There are 15 crystals that contain sulfur to choose from. We want one whose Debye temperature is 242.2 K, to within 9.0 K. The Debye temperature is calculated for each candidate in turn, with SIESTA at the RPBE level.

The mean nearest-neighbour distance of every candidate is already known from earlier calculations. Here they are.

```
candidate     structure  mean nearest-neighbour distance (Å)
BeCdSeS            P3m1                                2.343
ZnCd2Te2S          P3m1                                2.706
Zn2SeS            P-4m2                                2.432
Cd2SeS            P-4m2                                2.634
Ba2Hf2S3O3         Fmmm                                2.457
Mg2SeS            P-4m2                                2.558
CdS         zinc blende                                2.611
Hg4TeS3           P-4m2                                2.643
Cd2TeS              R3m                                2.683
CdHgSeS            P3m1                                2.655
CdPb2S3           P-3m1                                2.930
WS3           ReO3 type                                2.360
TiCdSO2          P4/mmm                                2.212
Hf2SN2         P6_3/mmc                                2.274
Mg2TeS              R3m                                2.601
```

The choice is guided by earlier results for crystals that contain sulfur. They show that a larger mean nearest-neighbour distance mostly comes with a lower Debye temperature. For Cd2TeS, the first candidate, we get 174.8 K. The value falls short. Mg2SeS has a smaller mean nearest-neighbour distance, namely 2.558 Å. We calculate it and get 312.4 K. A straight line through the last two points hits the target near a mean nearest-neighbour distance of 2.622 Å. The best remaining match is CdS, at 2.611 Å. Its result is 218.7 K. A linear estimate from the last two points suggests a mean nearest-neighbour distance near 2.598 Å. The closest remaining crystal is Mg2TeS, at 2.601 Å. The result is 245.5 K. This crystal meets the target of 242.2 K within the tolerance. We stop here, after four runs.